## The defect formation energy of point defects in crystals that contain chlorine and the search for a match

There are 8 point defects in crystals that contain chlorine to choose from. We want one with a defect formation energy of 0.934 eV, give or take 0.100 eV. Each candidate is calculated in turn with PBE in Quantum ESPRESSO 7.5. The maximum shift of a host atom of every candidate is already known from earlier calculations. Here they are.

\begin{tabular}{lrrr}
\hline
candidate & crystal structure & defect & max. shift of a host atom (Å) \\
\hline
CsSrCl3 & Cmcm & Cl vacancy (5-fold site), cell of 29 atoms & 0.025 \\
Zr2Ge2PCl & P4mm & Cl-on-Ge antisite, cell of 24 atoms & 0.161 \\
NaCl & rock salt & Cu interstitial, cell of 33 atoms & 0.313 \\
K3Mn2Cl7 & I4/mmm & Cl vacancy (site 3 of 3), cell of 23 atoms & 0.287 \\
TlCl & rock salt & Cl interstitial, cell of 33 atoms & 0.579 \\
Li6ZnCl8 & Fm-3m & Cl vacancy (6-fold site), cell of 29 atoms & 0.020 \\
CsK3Cl4 & Pm-3m & K vacancy, cell of 31 atoms & 0.225 \\
K3BrCl2 & P-6m2 & Br interstitial, cell of 25 atoms & 2.789 \\
\hline
\end{tabular}

For point defects in crystals that contain chlorine, earlier results point one way. When the maximum shift of a host atom is larger, the defect formation energy is mostly lower. That helps decide which candidate to try. The first candidate is the Cl vacancy in CsSrCl3. Its defect formation energy comes out at 4.537 eV. To bring the value down, we need a larger maximum shift of a host atom. The Br interstitial in K3BrCl2 has 2.789 Å and gives 0.961 eV. That is close enough to 0.934 eV. The search among the crystals ends here.